A target maximum zone-centre phonon frequency without LO shift among crystals of space group P2_1

Among 11 crystals of space group P2_1, the aim is to find one with a maximum zone-centre phonon frequency without LO shift of 746.4 cm⁻¹, within 20.0 cm⁻¹. The maximum zone-centre phonon frequency without LO shift is calculated with PET-OMat-S in UPET, one candidate at a time. Previous calculations have determined the volume per atom of all candidates. The table gives these results.

```
candidate  volume per atom (Å³)
Pd2Sb2PI                 22.795
HfMoO4                   11.498
Pd2Sb2PBr                21.691
MnPtSiGe                 14.151
FePtGe2                  14.798
Fe2SiGe                  11.780
Pt4Si3Ge                 15.748
PdMoSi2                  14.385
Mg2SiGeN4                11.443
Pd2Sb2PCl                21.060
CoRuSi2                  12.132
```

For crystals of space group P2_1, the maximum zone-centre phonon frequency without LO shift has mostly decreased as the volume per atom increased in earlier results. The choice of the next candidate follows this pattern. FePtGe2 is calculated first. The result is 276.0 cm⁻¹. The value falls short of the target, so the search moves to a smaller volume per atom. The next candidate, Mg2SiGeN4, has 11.443 Å³. It yields 877.9 cm⁻¹. A linear estimate based on the two most recent results suggests a volume per atom of about 12.176 Å³. The nearest remaining crystal is CoRuSi2, whose volume per atom is 12.132 Å³. It gives 443.1 cm⁻¹. A straight line through the last two results puts the target at a volume per atom of about 11.651 Å³. Of the remaining candidates, Fe2SiGe comes nearest, with 11.780 Å³. It gives 428.1 cm⁻¹. Contrary to the expected trend, Fe2SiGe takes the value further from the target. This shows that the volume per atom is not the only factor. The search continues. Since the result is too low, a candidate with a smaller volume per atom is chosen. HfMoO4 has a volume per atom of 11.498 Å³ and gives 733.8 cm⁻¹. This is the crystal that was looked for. No further candidate needs to be examined.